# Finding a crystal with a target band gap among crystals that contain tin

To find a band gap of 2.3 eV, within 0.1 eV, among 12 crystals that contain tin, I ran LAK calculations in VASP for one candidate after another. The crystal structures had been relaxed with PBEsol before these calculations. The mean atomic mass is already known for all candidates:

\begin{tabular}{lrr}
\hline
candidate & structure & mean atomic mass (u) \\
\hline
Sn2Pb4TeSe4S & Amm2 & 128 \\
Nb3SnPb2O9 & P-3m1 & 64 \\
BaSnO3 & cubic perovskite & 61 \\
SnPb2TeSe2 & Imm2 & 136 \\
GeSnTeSe & P4/mmm & 99 \\
Ag3Sn & Fm-3m & 111 \\
Ti4GeSnO12 & C2 & 32 \\
CdSnP2 & R3m & 73 \\
Si7Sn & P-43m & 39 \\
ZrSnPb2O6 & Amm2 & 72 \\
Ag2Au3Sn & C2/m & 154 \\
ZnSnO3 & R3c & 46 \\
\hline
\end{tabular}

Earlier results for crystals that contain tin show that those with a higher mean atomic mass mostly have a smaller band gap, and this is used to guide the choice of candidates.

Starting with Ag2Au3Sn, the result is 0.0 eV.

Too low, so GeSnTeSe was next, as its mean atomic mass of 99 u is lower. The result was 0.0 eV.

Since the result is below the target, I chose a crystal with a lower mean atomic mass, namely Ti4GeSnO12 (32 u), which gave 4.2 eV.

Draw a straight line through the last two points. It reaches the target at a mean atomic mass of roughly 62 u. BaSnO3, at 61 u, is the closest match left. It gives 2.0 eV.

The value is too low. Moving to a lower mean atomic mass, the next candidate was ZnSnO3, with 46 u, and it gave 2.2 eV.

This crystal is therefore the one that was sought.